Finding a target ionisation energy among films that contain strontium

The target is an ionisation energy of 3.255 eV, with a tolerance of 0.200 eV. The candidates are 11 films that contain strontium. The ionisation energy comes from r2SCAN calculations in VASP 6.6.1, one crystal at a time.

The band gaps of the candidates come from earlier calculations. They are as follows.

```
candidate         crystal structure                     film  band gap (eV)
SrTe(001)                 rock salt                   13.4 Å          2.276
SrF2(111)                  fluorite                   13.2 Å          7.227
SrCaTe2(001)                      –  13 Å, Ca at the surface          2.275
SrCaPCl(110)                 P4/mmm                    6.1 Å          1.525
Sr2ZrTiO6(100)                 I4/m                    8.4 Å          3.374
BaSrF4(100)                  P4/nmm                    8.4 Å          6.313
Sr4CoCuN4(100)                 C2/m                   12.4 Å          0.188
Sr3As4(010)                    Fdd2                    8.9 Å          0.894
SrCaOsH6(110)                 F-43m                    5.2 Å          2.462
SrCaCu2P2(11-20)              P-3m1                    8.0 Å          0.953
Sr2FeO3(010)                   Immm                    7.6 Å          0.532
```

For films that contain strontium, the band gap and the ionisation energy mostly rise together. Earlier results show this. The choice of the next candidate follows it.

First candidate: SrCaOsH6(110), with an ionisation energy of 3.932 eV. Too high. SrCaPCl(110) is chosen next for its smaller band gap of 1.525 eV. The result is 3.728 eV. The result is above the target. The next candidate should have a smaller band gap. SrCaCu2P2(11-20), at 0.953 eV, gives 3.448 eV. The crystal meets the target. No further candidates are needed.